Steering the lattice parameter c of GaN (wurtzite) with the share of Ga replaced by Sc

Which share of Ga replaced by Sc puts the lattice parameter c of GaN (wurtzite) at 4.454 Å, allowing 0.001 Å either way? Runs with PBEsol in the unnamed code provide the answer. Runs were possible at a fixed set of values, namely 0, 33.3, 66.7, 83.3 and 100 %.

We start at 83.3 %. The result is 4.456 Å. The value is too high. One run cannot tell us the direction, so we try 33.3 % next. The result is 5.169 Å. The step took the value further from the target. So we try 100 %, on the opposite side. There the value is 4.454 Å. It lies within the tolerance of the target. No further run is needed.

All of the calculations described so far appear below. They are listed in the order they were run.

| share replaced (%) | c (Å) |
|---|---|
| 83.3 | 4.456 |
| 33.3 | 5.169 |
| 100 | 4.454 |